Worked exercise: from a list of 12 crystals that contain aluminium, identify one with an elastic constant C13 of 43 GPa, give or take 3 GPa. The calculations use PET-OMat-S+D3(BJ) in UPET and are done one by one.

The table below gives the formation energy of each candidate, taken from earlier calculations.

| candidate | formation energy (eV/atom) |
|---|---|
| AlAgHg2Te4 (I-42m) | −0.176 |
| AlInSe3 (R3c) | −0.615 |
| Al2InAsP2 (I-4m2) | −0.387 |
| AlGa4As3P2 (R3m) | −0.352 |
| InAlN2 (P3m1) | −0.680 |
| Sc2AlInN4 (R-3m) | −1.299 |
| Al2B2AsPN2 (P-6m2) | −0.310 |
| Al4GaAs5 (R3m) | −0.386 |
| AlInS3 (R3c) | −0.894 |
| Al2GaSbAs2 (P3m1) | −0.229 |
| Al3Ga5Te8 (P3m1) | −0.309 |
| Al2Ga4Sb3As3 (P3m1) | −0.185 |

In earlier results for crystals that contain aluminium, those with a higher formation energy have mostly had a lower elastic constant C13, so we choose candidates with this in mind.

Starting with AlAgHg2Te4, the calculation gives 38 GPa. The target has not been reached, and so the next choice is Al2Ga4Sb3As3, with a lower formation energy (−0.185 eV/atom). This gives 30 GPa. The result for Al2Ga4Sb3As3 moved away from the target, against the rule of thumb, so the formation energy is not all that counts. The search goes on. To bring the value up, we move to AlGa4As3P2, whose formation energy of −0.352 eV/atom is lower. Its result is 36 GPa. From a linear estimate, a formation energy of about −0.547 eV/atom should hit the target. Of the remaining crystals, AlInSe3 is closest at −0.615 eV/atom, and its result is 43 GPa. This is the crystal that meets the target of 43 GPa, and we stop after four runs.